Adjusting the in-plane stress of Ba2HfTiO6 (Amm2) by biaxial strain in the (100) plane

We want to find the biaxial strain in the (100) plane at which the in-plane stress of Ba2HfTiO6 (Amm2) comes to 2.6 GPa, to within 0.5 GPa, and use PET-OMat-S calculations in UPET for this purpose. The calculations can only be run at the following settings: -2.4, -1.2, +1.2 and +2.4 %.

A first calculation at −2.4 % yields −6.3 GPa.

As more stretching needs more tensile stress, and the present value is too low, the search moves towards −1.2 %. With this setting we obtain −2.9 GPa.

A linear estimate based on the last two runs places the target at roughly +0.7 %. At +1.2 %, the closest setting we can use, the result is 2.4 GPa.

With this value inside the tolerance, the search is complete after three runs.